The question is which of 8 crystals of space group P6_3/mmc reaches a minimum direct gap of 5.4 eV, to within 0.2 eV. Each candidate is calculated separately with LDA, using ABINIT. The structures used here are not relaxed with the same method. They were relaxed earlier with r2SCAN.

The table below lists the mean atomic mass of each candidate, which is already known.

```
candidate  mean atomic mass (u)
SiO2                       20.0
BaO                        76.7
ScN                        29.5
YN                         51.5
C                          12.0
NaS                        27.5
InTlS2                     95.8
ScTlS2                     78.4
```

Among crystals of space group P6_3/mmc, a higher mean atomic mass mostly goes with a smaller minimum direct gap, as earlier results show. We use this to choose among the candidates.

1. Starting with BaO, we obtain 2.1 eV.
2. To raise the result, we choose a lower mean atomic mass. The candidate SiO2 (20.0 u) gives 5.4 eV.

This matches the target of 5.4 eV within the tolerance, so this crystal is the one we are looking for.